## The strain normal to the plane of FeNi2S4 (spinel) as a function of biaxial strain in the (111) plane: locating a target value

Aim of this experiment: find the biaxial strain in the (111) plane that brings the strain normal to the plane of FeNi2S4 (spinel) to −2.160 % (tolerance 0.200 %). Method: CHGNet 0.3.0, as implemented in the chgnet package. For this question, only the settings -1.5, -0.75, +0.75 and +1.5 % are open to us in the runs.

The first run, at −0.75 %, gives 1.154 %.

Known from physics: a crystal that is stretched in a plane usually gets thinner across it. With the current value too high, the search moves to +1.5 % and obtains −2.022 %.

With this, the target of −2.160 % is met within the tolerance, and the search stops.